Here we search for the strain along [110] under uniaxial stress at which the uniaxial stress of VInO4 (I4_1/a) equals -0.381 GPa to within 0.080 GPa, using MACE-MPA-0 in MACE. The settings we can compute are limited to -1.5, -0.75, +0.75 and +1.5 %.

To begin with, we calculate at -1.5 % and get -0.776 GPa.
So far the result is too low. We know that more stretching needs more tensile stress, and that points the search toward +0.75 %. The run with +0.75 % gave 0.405 GPa.
From a straight line through the two latest points, the target should lie near -0.75 %. At -0.75 %, the nearest available setting, we get -0.384 GPa.
We have our answer: -0.75 %, with a result of -0.384 GPa. That took three runs.